Search over biaxial strain in the (110) plane for a set density of GaAs (zinc blende)

The question is which biaxial strain in the (110) plane brings the density of GaAs (zinc blende) to 5.361 g/cm³, within 0.010 g/cm³. Calculations with PET-MAD-S 1.6 in UPET 0.3.1 answer it. The set of possible settings is limited to -1.2, 0, +1.2 and +2.4 %.

The first run, at 0 %, gives 5.261 g/cm³.
So far the result is too low. Since stretching a crystal usually lowers its density, the next setting is −1.2 %. It gave 5.357 g/cm³.
The search is done. The setting −1.2 % gives 5.357 g/cm³, which meets the target.